## Search for a target elastic constant C33 among crystals of space group I-42m

Which of 11 crystals of space group I-42m has an elastic constant C33 of 42.93 GPa, within 4.00 GPa? The elastic constant C33 is calculated with PET-OMat-S in UPET, one candidate at a time. For each candidate, the mean nearest-neighbour distance from earlier calculations is given in the table.

\begin{tabular}{lr}
\hline
candidate & mean nearest-neighbour distance (Å) \\
\hline
MgCd2HgS4 & 2.5109 \\
LiGa2CuTe4 & 2.6277 \\
Mn2AlAgO4 & 1.9375 \\
BeAl2SiAs4 & 2.3563 \\
BeAl2SiN4 & 1.8061 \\
GaAgHg2Se4 & 2.5538 \\
Mn2GaAgSe4 & 2.5058 \\
NaZn2AlTe4 & 2.7065 \\
BeAl2SiP4 & 2.2628 \\
CaCu2GeSe4 & 2.4829 \\
Ca2GaCuSe4 & 2.5689 \\
\hline
\end{tabular}

For crystals of space group I-42m, earlier results indicate that the elastic constant C33 is mostly lower where the mean nearest-neighbour distance is larger. The choice of candidates follows this.

A first calculation for BeAl2SiP4 gives 145.67 GPa. Above the target, the search moves to a larger mean nearest-neighbour distance and takes LiGa2CuTe4 (2.6277 Å). This gives 53.96 GPa. From a straight line through the two latest results, the target corresponds to a mean nearest-neighbour distance of roughly 2.6716 Å. Among the remaining crystals, NaZn2AlTe4 (2.7065 Å) is closest. Its result is 43.05 GPa. This crystal satisfies the tolerance and is the one looked for, and the search concludes after three runs.